## On the share of P replaced by As at which Cs4Sb3P3 (Cm) attains a prescribed band gap

The question is at which share of P replaced by As the band gap of Cs4Sb3P3 (Cm) reaches 0.355 eV, to within 0.004 eV. Calculations with CP2K at the LDA level are used to answer it. The calculations start from structures that had been relaxed with PBE. Calculations are, however, available only at 0, 33.3, 66.7 and 100 %, so the answer must be drawn from these settings alone.

Starting at 33.3 %, one obtains 0.320 eV. To learn how the value responds, a second calculation is carried out at 100 %, the first having come out too low. It yields 0.273 eV.

The direction was wrong. A run at 0 %, on the opposite side, gives 0.355 eV. This agrees with the target of 0.355 eV to within the tolerance, and the search ends after three runs.